## Matching a set band gap for Al2Ga3InN6 (Cm) by varying the share of Ga replaced by Sc

The band gap of Al2Ga3InN6 (Cm) is calculated at several values of share of Ga replaced by Sc with HSEsol in the unnamed code, until it reaches 3.420 eV to within 0.020 eV. The geometries come from an earlier relaxation with PBE. Calculations are available only at 0, 33.3, 66.7 and 100 %.

The search begins at 33.3 %, which gives 2.990 eV. Too low, but with only one point the direction is unclear. A second run at 0 % gives 2.822 eV.

That step took the value further from the target. Trying the other side, at 66.7 %, gives 3.356 eV. Still short of the target, though in the right direction. Going further, to 100 %, gives 3.454 eV. The search stops here with no setting inside the tolerance. Between the neighbouring settings 66.7 % and 100 % the result passes 3.420 eV, and a straight line through the two results reaches it at roughly 88 %. The closest actual result is that of 100 %, 3.454 eV.